Rigid-ion Morse calculations with LAMMPS locate the biaxial strain in the (0001) plane giving Mg2ZnO3 (P-3m1) a mean nearest-neighbour distance of 2.1239 Å (tolerance 0.0010 Å). Calculations are available only at 0, +1, +2 and +3 %.

At 0 %, the result is 2.1045 Å.

The value is too low. Since stretching a crystal usually moves its atoms apart, the next setting is +2 %, which gives 2.1243 Å. The result lies within tolerance, so the search stops after two runs.